Target: a uniaxial stress of 2.5 GPa, within 0.4 GPa, for MgAlInO4 (R3m). Setting varied: strain along [0001] under uniaxial stress. Method: SevenNet-l3i5 in SevenNet 0.13.0. No setting other than -2.4, -1.2, +1.2 and +2.4 % can be run.

At -1.2 %, the first run yields -2.2 GPa. The value so far is too low. Since more stretching needs more tensile stress, the next run uses +1.2 %, which gives 2.2 GPa. The value falls within the tolerance, and no further runs are needed.